For Na2CO3 (C2/m), the biaxial strain in the (010) plane giving a band gap of 4.053 eV, within 0.010 eV, is located through PBEsol calculations in GPAW. The available settings are limited to -1, 0, +1 and +2 %. No other values can be run.

Run 1 is at 0 %: 3.971 eV. The value is below target. To find the direction, the next run is at +2 %: 3.803 eV.

The last two runs, joined by a straight line, meet the target at roughly -1.0 %. The next run is at -1 %: 4.055 eV. With this result inside the tolerance, the search ends. It took three runs.